### Tuning the in-plane stress of ZnBeTeSe (P3m1) by biaxial strain in the (0001) plane

For ZnBeTeSe (P3m1) I looked for the biaxial strain in the (0001) plane that gives an in-plane stress of 1.68 GPa, accepting a deviation of up to 0.40 GPa. The calculations were done with PBEsol in VASP 6.6.1. Only the following settings can be run: -3, -1.5, +1.5 and +3 %.

My first setting was -3 %, which gives -4.10 GPa.

It is known that more stretching needs more tensile stress. The value I have is too low, so I stepped to -1.5 % on the appropriate side and obtained -1.93 GPa.

A straight line through the last two runs reaches the target at about +1.0 %. The nearest available setting is +1.5 %, which gives 1.74 GPa.

This value is acceptable, and I stopped the search.